A crystal with a chosen phonon-limited resistivity at 300 K among crystals of space group P-6m2

This entry follows a search among 12 crystals of space group P-6m2 for a phonon-limited resistivity at 300 K of 25 μΩ cm, to within 2 μΩ cm. Each candidate was calculated in turn with r2SCAN in the unnamed code.

Earlier calculations give the following values of Drude plasma energy for the candidates.

| candidate | Drude plasma energy (eV) |
|---|---|
| Mo2SiC | 3.965 |
| ZrVC2 | 3.573 |
| TaNb2CN2 | 3.968 |
| RuMoGe | 4.855 |
| Nb2P3 | 3.032 |
| TiTaN2 | 4.344 |
| ZrTaN2 | 4.414 |
| Sr2NiCuSb2 | 3.153 |
| W2P3 | 3.070 |
| BaAlGa | 2.853 |
| Mo2SiP | 4.439 |
| TaMoC2 | 4.515 |

Among crystals of space group P-6m2, a higher Drude plasma energy has mostly gone with a lower phonon-limited resistivity at 300 K in earlier results, and the search uses this. A first calculation for BaAlGa yields a phonon-limited resistivity at 300 K of 75 μΩ cm. Since the value is too high, the next candidate should have a higher Drude plasma energy. That is TaNb2CN2, at 3.968 eV, and it yields 20 μΩ cm. A linear estimate from the last two results points to a Drude plasma energy near 3.867 eV. The closest remaining candidate is Mo2SiC, at 3.965 eV, which yields 23 μΩ cm. That matches the target of 25 μΩ cm, and the search ends with this crystal.